For AlGa2SbAs2 (Imm2), the strain along [100] under uniaxial stress giving a volume per atom of 23.908 Å³, within 0.020 Å³, was sought. The runs used LDA in GPAW 26.7.0. Runs were available for -2.25, -1.5, -0.75 and 0 %, and only for these.

A first run was made at 0 %. It gave 24.149 Å³. The value so far was too high. Because stretching a crystal usually gives it more volume, the next run used −1.5 %, which gave 23.964 Å³. A linear estimate from the last two runs put the target at about −1.95 %. The run was made at −2.25 %, the closest setting available, and gave 23.869 Å³. The closest result was 23.869 Å³, obtained with −2.25 %. No setting fell within the tolerance: the neighbouring settings −2.25 % and −1.5 % gave results on either side of 23.908 Å³, and a straight line between them reached it at about −1.94 %.